Which of 10 crystals of two elements has a mean nearest-neighbour distance of 2.60 Å, within 0.04 Å? The mean nearest-neighbour distance is calculated for one candidate at a time, with r2SCAN+D3(BJ) in VASP 6.6.1. The candidates are listed below together with their known mean atomic mass.

| candidate | mean atomic mass (u) |
|---|---|
| SiC (P6_3mc) | 20 |
| Te2C (Cmce) | 89 |
| GeO2 (rutile) | 35 |
| SiCl3 (C2/m) | 34 |
| CuBr (P4/nmm) | 72 |
| Ga2Se3 (P-3m1) | 75 |
| AlSe (P-6m2) | 53 |
| Te3Cl2 (P2_1/c) | 91 |
| BaI2 (P-62m) | 130 |
| CdI2 (P3m1) | 122 |

For crystals of two elements, earlier results indicate that the mean atomic mass and the mean nearest-neighbour distance mostly rise together. Candidates were therefore chosen on this basis.

The calculation for the first candidate, GeO2, yields 1.88 Å. A crystal with a higher mean atomic mass is required, as the last value is too low. Te2C, whose mean atomic mass is 89 u, yields 1.91 Å. With the result too low, BaI2 is taken next, as its mean atomic mass of 130 u is higher. It gives 3.55 Å. With the result too high, Te3Cl2 is taken next, as its mean atomic mass of 91 u is lower. It gives 2.59 Å. The target of 2.60 Å is matched within the tolerance by this crystal, and the search was closed after four runs.